The goal is a lattice parameter a of 3.1318 Å, within 0.0100 Å, among 12 crystals of space group Pmmm that contain nitrogen. The candidates are calculated one by one with MACE-MPA-0 in MACE.

Each candidate's mean atomic mass is known in advance, as shown in the following table.

| candidate | mean atomic mass (u) |
|---|---|
| Cr4CN3 | 33 |
| Nb2CN | 53 |
| V4CN3 | 32 |
| Hf4CN3 | 96 |
| ZrHf3C3N | 85 |
| Zr4CN3 | 52 |
| Ta8C3N5 | 97 |
| Sc3GaN4 | 33 |
| Hf3VN4 | 80 |
| Sc2AlInN4 | 36 |
| Ti4CN3 | 31 |
| Hf2TiNbN4 | 69 |

To pick candidates, we rely on what earlier results for crystals of space group Pmmm that contain nitrogen show: those with a higher mean atomic mass mostly also have a larger lattice parameter a.

For Hf3VN4, the first candidate, the calculation yields 3.1632 Å. Because the result is too high, we choose Hf2TiNbN4 next, whose mean atomic mass of 69 u is lower. Its value is 3.1281 Å. This crystal meets the tolerance, and the search closes after two runs.